The aim is to find the share of Te replaced by Se that brings the ionisation energy of HfTeS (single layer) to 5.66 eV, within 0.05 eV. This is done by a sequence of calculations with r2SCAN in VASP. The settings open to calculation are restricted to 0, 25, 50, 75 and 100 %.

A value of 5.27 eV results from the first run, at 25 %. This value is too low. Since a single run does not show in which direction to proceed, a second run is made at 0 %. It gives 5.12 eV. If the last two runs are joined by a straight line, the target is reached at about 90 %. The nearest setting that can be used is 100 %, where the value is 6.21 eV. A straight line drawn through the last two points meets the target at about 50 %. The next run is carried out at the nearest available setting, 50 %, with the result 5.66 eV. The tolerance is thereby met, and no further runs are needed.